Surface energy across films that contain tin and the search for a target value

Which of these 12 films that contain tin has a surface energy of 2.40 J/m², within 0.05 J/m²? To find out, I calculate the surface energy for one candidate at a time with SevenNet-l3i5 in SevenNet 0.13.0.

Earlier calculations give the mean nearest-neighbour distance for every candidate, as follows:

| candidate | crystal structure | film | mean nearest-neighbour distance (Å) |
|---|---|---|---|
| Si5SnC6(10-10) | P31m | 14.3 Å | 1.88 |
| Sr2HfSnO6(100) | I4/m | 5.7 Å | 2.10 |
| Sn4PbSe5(110) | I4/mmm | 12.0 Å | 2.80 |
| CdSnO3(001) | C2/m | 7.0 Å | 2.07 |
| Mg2ZnSnO4(110) | I4mm | 4.3 Å | 2.02 |
| SnPb2S3(110) | I4/mmm | 6.0 Å | 2.65 |
| VSnO4(100) | Cmmm | 9.7 Å | 1.95 |
| MgSnBi2(11-20) | R3m | 7.3 Å | 2.90 |
| Ni3Sn(0001) | P6_3/mmc | 8.5 Å | 2.55 |
| CoSn(10-10) | P6/mmm | 10.5 Å | 2.57 |
| LaSn3(111) | Cu3Au type | 5.5 Å | 3.13 |
| IrSnO4(100) | Cmmm | 13.3 Å | 2.00 |

What helps here is that, for films that contain tin, earlier results show a larger mean nearest-neighbour distance mostly going with a lower surface energy. I picked candidates on that basis. The first candidate was Sn4PbSe5(110), with a surface energy of 0.10 J/m². That is too low, so the next candidate has a smaller mean nearest-neighbour distance: Si5SnC6(10-10), with 1.88 Å. It gave 2.39 J/m². That matches the target of 2.40 J/m² within the tolerance, so this is the crystal I was looking for. It took two runs to find it.